The target is a volume per atom of 12.790 Å³ for LiTaGeO5 (C2/c), with a tolerance of 0.010 Å³. The setting varied is the strain along [010] under uniaxial stress. Each run uses PBEsol in VASP 6.6.1. Calculations are available only at -1.2, 0, +1.2 and +2.4 %.

Run 1 is at −1.2 % and gives 12.509 Å³.

A result that is too low calls for a change of setting. The change is chosen because stretching a crystal usually gives it more volume. 0 % is taken next. It yields 12.604 Å³.

A straight line through the last two runs reaches the target at about +2.3 %. The nearest available setting is +2.4 %. It gives 12.793 Å³.

The result matches the target of 12.790 Å³ within the tolerance. No further run is needed.

For reference, the following table gives every run in the order in which it was made.

```
strain (%)  volume per atom (Å³)
−1.2                      12.509
0                         12.604
2.4                       12.793
```